Using the unnamed code with PBE+D3(BJ), we calculate the electron affinity of 12 sheets that contain sulfur, one at a time, until one reaches 4.28 eV within 0.07 eV.

We start from the mean nearest-neighbour distance of the candidates, as found in earlier calculations.

| candidate | form | mean nearest-neighbour distance (Å) |
|---|---|---|
| Li3AlGa2S6 | 3 layers | 2.325 |
| TiSnS4 | single layer | 2.473 |
| HfS2 | 2 layers | 2.543 |
| NbReMoS6 | single layer | 2.402 |
| Bi4Te3S3 | 2 layers | 2.870 |
| ZrHf2Te2S4 | 2 layers | 2.611 |
| Pt3Se4S2 | 2 layers | 2.450 |
| Sn2SeS3 | 3 layers | 2.612 |
| ZnGa2S4 | single layer | 2.284 |
| TiSn3SeS7 | single layer | 2.501 |
| InS | 4 layers | 2.534 |
| SiS2 | single layer | 2.140 |

Earlier results for sheets that contain sulfur show that those with a larger mean nearest-neighbour distance mostly have a larger electron affinity, which guides our choice among them.

The first candidate is TiSn3SeS7, with an electron affinity of 5.89 eV. The result is above the target. Next is SiS2, with a smaller mean nearest-neighbour distance of 2.140 Å, giving 3.20 eV. Fitting a straight line to the last two results gives a mean nearest-neighbour distance near 2.285 Å. Running ZnGa2S4, at 2.284 Å, yields 4.03 eV. The last two results point, on a straight line, to a mean nearest-neighbour distance of about 2.327 Å. The nearest remaining crystal is Li3AlGa2S6, with 2.325 Å, giving 4.62 eV. The search ends without a hit. Going by the results so far and the rule we followed, the mean nearest-neighbour distance of the wanted crystal should lie between 2.284 Å and 2.325 Å. None of the untried candidates meets this. For reference, the nearest result was 4.03 eV, for ZnGa2S4.